Question for this entry: at which share of O replaced by N does the lattice parameter a of VPbO3 (P4mm) come to 3.7657 Å (within 0.0010 Å)? I answer it with r2SCAN runs in VASP. For this, I am restricted to runs at 0, 4.17, 8.33 and 16.67 %.

The first run, at 8.33 %, gives 3.7752 Å.

Too high. With a single point I cannot tell the direction, so I tried 16.67 % as well and got 3.7659 Å. Close enough to 3.7657 Å. Search done.